Which strain along [0001] under uniaxial stress brings the volume per atom of NbMoN2 (P-3m1) to 10.08 Å³, within 0.01 Å³, was established by successive PET-OMAD-S calculations with UPET 0.3.1. Only the settings -3, -2, -1 and 0 % can be examined, as the runs are restricted to these values.

The value obtained at -1 %, the starting point, is 10.15 Å³.

Because stretching a crystal usually gives it more volume, a result that is too high points to the side of the range where -3 % lies, and the run at that setting gave 10.08 Å³.

This lies within the tolerance, and the search ended there.